## Finding the biaxial strain in the (0001) plane that gives Y (hcp) a specified Fermi velocity

At which biaxial strain in the (0001) plane does the Fermi velocity of Y (hcp) come to 2.638 ×10⁵ m/s, within 0.007 ×10⁵ m/s? Calculations with PBE, carried out in FLEUR MaX-R8.1, are used to answer this. All calculations use crystal structures that had previously been relaxed with PBEsol. The settings for which runs can be made are limited to 0, +0.5, +1 and +1.5 %. Values between or beyond these cannot be calculated.

Starting at 0 %, the calculation gives 2.595 ×10⁵ m/s. The first run, at the extreme setting, gave a value that was too low, which leaves only one direction open. The run at +0.5 % comes next and yields 2.638 ×10⁵ m/s. This is within the tolerance, and the search ends here.